We searched for the strain along [0001] under uniaxial stress that gave GaAlAs2 (R3m) a maximum zone-centre phonon frequency without LO shift of 340.28 cm⁻¹, within 0.40 cm⁻¹. The calculations used SevenNet-l3i5 in SevenNet 0.13.0. Runs were possible only at -2.25, -1.5, -0.75 and 0 %.

The first run was at 0 %. It gave 331.91 cm⁻¹.
The first run sat at the edge of the available settings, and its value came out too low. That left one side to search. -0.75 % came next and gave 334.72 cm⁻¹.
Fitting a straight line to the last two points gave about -2.23 %. At -2.25 %, the nearest available setting, the value was 340.47 cm⁻¹.
That fell within the tolerance. No further run was needed.